Among 13 films that contain nitrogen, one with an electron affinity of 2.3 eV, within 0.1 eV, was searched for by calculating candidates one by one with HSE06@PBE in GPAW. For the geometries, we relied on an earlier relaxation with LDA.

Earlier calculations provide the band gap for every candidate, as given below.

| candidate | crystal structure | film | band gap (eV) |
|---|---|---|---|
| LiSi2N3(110) | Cmc2_1 | 13.7 Å | 5.09 |
| BN(11-20) | wurtzite | 6.4 Å | 5.03 |
| B6AsP2N3(10-10) | P31m | 13.0 Å | 0.68 |
| NaCNO(11-20) | R3m | 5.2 Å | 5.71 |
| MgGeN2(100) | Pna2_1 | 13.7 Å | 2.77 |
| Al4As3N(10-10) | – | 14 Å, N at the surface | 1.71 |
| Si6SbN5O3(110) | – | 14 Å, Sb at the surface | 1.23 |
| B3PN2(100) | Imm2 | 8.3 Å | 2.72 |
| GaAlN2(11-20) | P3m1 | 6.2 Å | 3.60 |
| TaNO(001) | P2_1/c | 10.1 Å | 3.05 |
| SiGeN2O(010) | Cc | 11.2 Å | 3.89 |
| Ge2SiN4(010) | P2_1/m | 7.5 Å | 2.22 |
| Si2N2O(110) | – | 14 Å, N at the surface | 5.28 |

Among films that contain nitrogen, a larger band gap has mostly gone with a smaller electron affinity in earlier results. The search was guided by this relation.

Starting with B3PN2(100), we obtain an electron affinity of 3.9 eV.

Next, LiSi2N3(110) was chosen for its larger band gap of 5.09 eV, since the previous value was too high. It yields 1.4 eV.

Assuming a linear relation between the last two points, the target corresponds to a band gap of roughly 4.24 eV. Among the candidates left, SiGeN2O(010) is closest at 3.89 eV, and it yields 3.6 eV.

From the last two results, a straight line meets the target at a band gap of roughly 4.60 eV. Among those left, BN(11-20) is nearest with 5.03 eV, and its result is 2.3 eV.

This crystal is therefore the one sought, and the search ended after four runs.